For MgZnO2 (R-3m), which biaxial strain in the (0001) plane brings the birefringence to -0.0150, within 0.0010? Each trial is a PBE calculation in VASP. The available settings are -2.4, -1.6, -0.8 and 0 %. There are no runs at any other setting.

First run, at −1.6 %: 0.0000. Too high, and one run alone gives no direction. At −0.8 % the result is -0.0075. A straight line through the last two runs reaches the target at about 0.00 %. The nearest available setting is 0 %, which gives -0.0149. That meets the target of -0.0150 within the tolerance, which ends the search.